At which biaxial strain in the (001) plane does the density of Cd5HgS6 (Cm) come to 5.190 g/cm³, to within 0.004 g/cm³? Calculations with PET-OMat-S+D3(BJ) in UPET are used to answer this. Calculations are available only at the following settings: 0, +0.5, +1 and +1.5 %.

Starting at 0 %, the value obtained is 5.220 g/cm³. So far the result is too high. It is known that stretching a crystal usually lowers its density. The search therefore moves to +1 %, which yields 5.165 g/cm³. A straight line through the last two runs reaches the target at about +0.55 %. The nearest available setting is +0.5 %, which gives 5.192 g/cm³. The result is within the tolerance, so no further run is needed. In total, three runs were made.